We want to find, among 17 crystals of three elements, one with a mean nearest-neighbour distance of 2.762 Å (within 0.030 Å). Each candidate is calculated in turn using GFN1-xTB in tblite 0.8.0. Here is the mean atomic mass of every candidate, which is already available.

```
candidate         mean atomic mass (u)
Si5Ge2Sn (Cm)                       51
Ag2BrCl (P4/nmm)                    83
Ge4SnC5 (I-4m2)                     47
Ag2IBr (C2/m)                      106
Be6Te5Se (Cm)                       64
ScTi3C4 (Cmmm)                      30
Al5As2P3 (C2)                       38
Ti4CN (I-4m2)                       36
Al2GaP3 (P3m1)                      36
Si8Ge3Sn (P3m1)                     47
Si4Ge7Sn3 (R3m)                     70
Si2Ge3Sn (P3m1)                     65
GaAlAs2 (I-42d)                     62
GaIn3P4 (P-4m2)                     67
Ga4SbP3 (P-43m)                     62
Si6GePb (P3m1)                      56
Si9GeSn6 (R3m)                      65
```

To choose the next candidate, it helps that for crystals of three elements a higher mean atomic mass has mostly gone with a larger mean nearest-neighbour distance in earlier results. First up is Ge4SnC5, and its mean nearest-neighbour distance is 1.994 Å. That falls short, so the next candidate is Ag2BrCl, with a higher mean atomic mass of 83 u. Its result is 2.773 Å. That is within tolerance, so this crystal is the answer to the search.